Using MACE-MPA-0 in MACE 0.3.16, I searched for the share of Au replaced by Li that gives MgAu (CsCl type) a density of 1.343 g/cm³, within 0.400 g/cm³. I can give results for 0, 33.3, 66.7 and 100 % only, since these are the settings at which runs are possible.

My first run is at 33.3 % and yields 7.283 g/cm³. As the value is too high and one run leaves the direction open, my second run is at 100 %, with 1.277 g/cm³. That is close enough to the target of 1.343 g/cm³, and the search ends here.